We searched for the biaxial strain in the (001) plane that brings the strain normal to the plane of TaCuS3 (Pnma) to 2.10 % within 0.20 %, calculating each setting with PBEsol in SIESTA. The available runs are restricted to -2, -1, +1 and +2 %, and intermediate settings were not computed.

A first calculation at +2 % yields -1.82 %. Given that a crystal that is stretched in a plane usually gets thinner across it, a value that is too low points toward -1 %, and the run there gave 0.91 %. The last two runs, joined by a straight line, suggest roughly -2.3 %, and the nearest setting we could use, -2 %, yields 1.98 %. The target, 2.10 %, is thus reached within the tolerance after three runs, and the search ends.